I want to find which of 11 crystals of space group R32 has a volume per atom of 11.57 Å³, within 0.50 Å³. I calculate the volume per atom one candidate at a time with PBEsol in VASP 6.6.1. Below are the candidates with their known mean atomic mass.

\begin{tabular}{lr}
\hline
candidate & mean atomic mass (u) \\
\hline
GaCu3O3 & 44.1 \\
Al7Te10 & 86.2 \\
CrGaO3 & 33.9 \\
BaAl2B2O7 & 27.1 \\
TaAl5 & 52.6 \\
Mg3Zn3SeO5 & 35.7 \\
CrMo2N3 & 47.7 \\
V3S2 & 43.4 \\
LaYAl2Se6 & 75.6 \\
YAl2GaO6 & 30.9 \\
ZrPbBi2O6 & 81.2 \\
\hline
\end{tabular}

In earlier results for crystals of space group R32, the mean atomic mass and the volume per atom mostly rise together, with a higher mean atomic mass usually meaning a larger volume per atom. This guides my choice.

I start with CrGaO3, which gives 9.61 Å³.

To bring the value up I go to a higher mean atomic mass: GaCu3O3 at 44.1 u gives 11.38 Å³.

So this is the one, found after two runs.